To find out at which pressure the lattice parameter a of C (diamond) equals 3.5242 Å to within 0.0020 Å, a series of LDA calculations was run in ABINIT 10.8.3. Only the settings 0, 5, 10, 15 and 20 GPa were available for the runs.

The first run, at 0 GPa, gives 3.5377 Å. It is known that pressure usually shortens the lattice parameters. As the current value was too high, this pointed towards 5 GPa, and that run returned 3.5253 Å. That is within the tolerance, so this run concluded the search.